Goal: an elastic constant C12 of 173 GPa, within 7 GPa, among 9 crystals with the bcc structure. One candidate per run, calculated with PET-OMAD-S in UPET 0.3.1. From earlier calculations, the candidates have the following values of mean nearest-neighbour distance:

```
candidate  mean nearest-neighbour distance (Å)
Au                                        2.80
Ag                                        2.79
K                                         4.51
Ca                                        3.73
Mo                                        2.71
Zr                                        3.05
Na                                        3.61
W                                         2.73
In                                        3.23
```

In earlier results on crystals with the bcc structure, mean nearest-neighbour distances and elastic constants C12 mostly move in opposite directions, a larger mean nearest-neighbour distance going with a lower elastic constant C12. The search relies on this. Run 1: W, giving 223 GPa. Since the value is too high, the next candidate is Zr, whose mean nearest-neighbour distance is larger (3.05 Å). Result: 89 GPa. The last two results give a linear estimate of about 2.85 Å for the mean nearest-neighbour distance, so Au, at 2.80 Å, is next. It gives 169 GPa. With this crystal the target 173 GPa is met, and the search ends after three runs.